## Locating the biaxial strain in the (001) plane that yields a desired mean nearest-neighbour distance for Mn3Ni3Sn2 (Amm2)

At which biaxial strain in the (001) plane does the mean nearest-neighbour distance of Mn3Ni3Sn2 (Amm2) reach 2.500 Å, within 0.001 Å? We answer this with SevenNet-l3i5 calculations in SevenNet 0.13.0. Runs can be carried out only at -2.4, -1.2, 0, +1.2 and +2.4 %, with no intermediate settings.

A first calculation at 0 % returns 2.506 Å.

The value obtained so far is too high. It is known that stretching a crystal usually moves its atoms apart, so the search moves to −2.4 % and obtains 2.492 Å.

A straight line through the last two runs reaches the target at about −1.0 %. The nearest available setting, −1.2 %, gives 2.499 Å.

No further adjustment is required, as this result meets the tolerance.